**A survey of crystals that contain aluminium for a chosen band gap**

To find which of 16 crystals that contain aluminium reaches a band gap of 2.04 eV within 0.10 eV, the candidates are calculated one after another with VASP at the BLYP level. All crystals were first relaxed at the PBE level, and these structures were then used throughout.

The table below gives the mean atomic mass of each candidate, which is known beforehand.

\begin{tabular}{lr}
\hline
candidate & mean atomic mass (u) \\
\hline
Al2GaInSe6 (R3) & 71.2 \\
Al2Te3 (R3) & 87.4 \\
YAlO3 (cubic perovskite) & 32.8 \\
Sc3AlO6 (R3) & 25.8 \\
AlFe (CsCl type) & 41.4 \\
Al6AsPN4 (Cm) & 27.0 \\
LaYAl2O6 (P4/mmm) & 37.8 \\
Al5In (C2/m) & 41.6 \\
Al3PN2 (Cmc2\_1) & 23.3 \\
Cr2AlC (P6\_3/mmc) & 35.7 \\
Al4NiCu2Pt (Pmm2) & 61.1 \\
Al3AsN2 (Cmc2\_1) & 30.6 \\
GaAlN2 (P3m1) & 31.2 \\
AlGaAsN (Pmm2) & 46.4 \\
Al3In2CuO8 (Cm) & 35.9 \\
YAl10InN12 (P-1) & 26.7 \\
\hline
\end{tabular}

Among crystals that contain aluminium, earlier results indicate that a higher mean atomic mass mostly goes together with a smaller band gap, which served as a guide in selecting the next candidate.

The first candidate is AlFe, whose band gap comes out as 0.00 eV. The value lies below the target, which points to a candidate whose mean atomic mass is lower. For Al3PN2, with 23.3 u, the result is 2.72 eV. A straight line through the last two results puts the target at a mean atomic mass of about 27.8 u. Of the remaining candidates, Al6AsPN4 comes nearest with 27.0 u, and it gives 2.35 eV. As the result exceeds the target, the search turns to a crystal with a higher mean atomic mass, namely Al3AsN2 (30.6 u), and obtains 2.05 eV. This crystal is therefore the one that was sought, and the search ended there.